A search was undertaken among 14 crystals of space group P6_3/mmc for an effective hole mass of 1.510 mₑ, within 0.080 mₑ. Candidates are treated individually, with PBEsol in GPAW.

The table below records the band gap of the candidates, taken from earlier calculations.

```
candidate	band gap (eV)
SiGe	0.306
NaNbSe2	0.482
MgHCl	2.897
LiNbS2	0.652
Cs3CuS	1.719
Na3P	0.438
BaLiAs	0.751
RbBiTe2	0.987
LuAuO2	2.187
Na3Sb	0.443
GaInO3	1.383
ScAuO2	1.733
Sr3ReH7	0.792
NaBeBi	0.753
```

For crystals of space group P6_3/mmc, a larger band gap has mostly been accompanied by a larger effective hole mass in earlier results. This relation is used to direct the search.

1. The first candidate is SiGe, whose effective hole mass comes out as 0.179 mₑ.
2. The result lies below the target. Accordingly, GaInO3 was selected, whose band gap of 1.383 eV is larger. Its calculation yielded 1.505 mₑ.

As this agrees with the target of 1.510 mₑ, the crystal in question is the one sought, found after two runs.